## Search among crystals that contain silicon for a given effective hole mass

Among 11 crystals that contain silicon, we look for one with an effective hole mass of 1.66 mₑ, to within 0.06 mₑ. Candidates are calculated one after another with PBE in VASP. The crystal structures had been relaxed with PBEsol beforehand.

Previous calculations provide the minimum direct gap of all candidates. They are collected in the following table.

| candidate | structure | minimum direct gap (eV) |
|---|---|---|
| Si3SnO8 | R3m | 3.18 |
| HfSi4GeN8 | Pm | 2.90 |
| Hf5SiN8 | I-4 | 1.86 |
| HfSiSn2O8 | Cmm2 | 2.09 |
| Si3GeO8 | C2/m | 3.76 |
| ZnSiN2 | P3m1 | 0.75 |
| Si3GeO8 | P3 | 4.76 |
| Si4Ge | R3m | 1.29 |
| ZnCdSiO4 | Imma | 1.70 |
| Zr2HfSiO8 | Pm | 2.83 |
| Si6GeSnO16 | C2 | 3.96 |

In earlier results for crystals that contain silicon, the minimum direct gap and the effective hole mass mostly rise together: a larger minimum direct gap, a larger effective hole mass. This trend guides the search among the candidates. Si6GeSnO16 is calculated first and gives 3.36 mₑ. To lower the result, ZnCdSiO4 is taken next, with a smaller minimum direct gap of 1.70 eV. It gives 1.04 mₑ. Fitting a straight line to the last two results gives a minimum direct gap of roughly 2.30 eV. Of those left, HfSiSn2O8 (2.09 eV) is nearest, and its value is 1.65 mₑ. This is the crystal that was looked for. The search took three runs.